Which share of Ge replaced by Si brings the band gap of Ge3N4 (I-43d) to 3.616 eV, within 0.100 eV? Calculations with r2SCAN, done in the unnamed code, settle this. Runs are possible only at 0, 33.3, 50, 83.3 and 100 %.

The search starts at 33.3 %. The result is 3.171 eV. The value is too low. One run does not show the direction. A second run at 0 % gives 2.394 eV.

From the last two runs, a straight line puts the target at about 52 %. At 50 %, the closest setting, the run gives 3.548 eV. This is within the tolerance. The search ends.